We seek a crystal among 14 crystals of space group I4/mcm with a minimum direct gap of 2.7 eV, within 0.2 eV. The minimum direct gap is computed for one candidate at a time. The calculations use HSE06 in VASP 6.6.1. A separate relaxation with PBEsol gave the crystal structures. For every candidate, the mean atomic mass is already known. It is listed below.

```
candidate	mean atomic mass (u)
KHCl2	28
SrHfO3	63
KHBr2	50
LaLuO3	72
SrTiO3	37
LaScO3	46
RbPb2I5	142
SrZrO3	45
TiPb3O5	83
KInTe2	102
SrSnO3	51
LuScO3	54
MgHfO3	50
InTlTe2	144
```

For crystals of space group I4/mcm, mean atomic masses and minimum direct gaps mostly move in opposite directions in earlier results. So a higher mean atomic mass points to a smaller minimum direct gap. The choice follows this rule.

The first calculation is for KInTe2. It yields 2.0 eV.

This is too low. So a crystal with a lower mean atomic mass comes next. That is TiPb3O5, with a mean atomic mass of 83 u. It gives 2.7 eV.

The result meets 2.7 eV. So this crystal is the answer.